Finding the strain along [1-100] under uniaxial stress at which AlGa5As6 (P3m1) reaches a target transverse strain

Using UPET with PET-OMAD-S, we search for the strain along [1-100] under uniaxial stress that gives AlGa5As6 (P3m1) a transverse strain of 0.18 %, accepting any result within 0.04 % of this value. The setup permits computations at -1.6, -0.8, +0.8 and +1.6 %, and no further settings are included in the series.

The search opens with a run at +0.8 %, which gives -0.19 %.

As the current result is too low and a crystal that is stretched in one direction usually shrinks across it, the search continues on the side this indicates, with -0.8 %. That run gives 0.20 %.

This lies within the tolerance around the target of 0.18 %, so the search ends here after two runs.